A target mean nearest-neighbour distance for B2PN (single layer) and the strain along a shortest lattice vector under uniaxial stress that yields it

The mean nearest-neighbour distance of B2PN (single layer) depends on the strain along a shortest lattice vector under uniaxial stress. We look for the strain along a shortest lattice vector under uniaxial stress that gives 1.5746 Å, within 0.0006 Å. For this we run GFN1-xTB calculations in tblite 0.8.0. The calculations can be done only at -1.6, -0.8, 0, +0.8 and +1.6 %.

We begin with -0.8 %. This gives 1.5653 Å. The last result was too low. The next step follows from the fact that stretching a crystal usually moves its atoms apart. We therefore try +0.8 %. The run gives 1.5714 Å. By a straight line through the last two points, the target lies at about +1.64 %. We run at +1.6 %, the nearest setting. This gives 1.5744 Å. The value lies within the tolerance. We stop after three runs.

Every run from this section appears in the following table. The rows follow the order of the runs.

```
strain (%)  mean nearest-neighbour distance (Å)
-0.8                                     1.5653
0.8                                      1.5714
1.6                                      1.5744
```